### Searching among crystals that contain titanium for a crystal with a chosen formation energy

The search covers 15 crystals that contain titanium and looks for a formation energy of −2.98 eV/atom, allowing 0.10 eV/atom. Candidates are calculated singly with r2SCAN, using GPAW.

Already known for every candidate, the mean atomic mass is given in the following table.

| candidate | structure | mean atomic mass (u) |
|---|---|---|
| Ti2WMoC4 | C2/m | 53 |
| Zr2Ti2Pt3Si5 | C2 | 84 |
| Mg2TiGeO6 | R3 | 27 |
| Ti3TaSi4 | Pmmm | 55 |
| Sr2HfTiO6 | P4/mmm | 50 |
| TiVW2O8 | Cmm2 | 50 |
| TiAlWC | P-3m1 | 68 |
| Ti4TaW3C4 | Cm | 81 |
| ZrTiNbN3 | I4mm | 46 |
| ZrTi2N3 | Immm | 38 |
| Hf2Ti3NbC6 | C2/m | 55 |
| Ti2SeS | Imm2 | 52 |
| TiTaNbN3 | C2/m | 61 |
| Zr3TiS2O6 | Pm | 40 |
| TiSiO4 | F-43m | 23 |

In earlier results for crystals that contain titanium, crystals whose mean atomic mass is higher mostly have a formation energy that is higher, which serves as a guide for the selection.

1. For Hf2Ti3NbC6, the first crystal calculated, the formation energy is −1.00 eV/atom.
2. This is too high, so the next candidate should have a lower mean atomic mass. The choice is TiSiO4, whose mean atomic mass is 23 u, and it gives −3.03 eV/atom.

This crystal is therefore the one the search was looking for, and the search ends after two runs.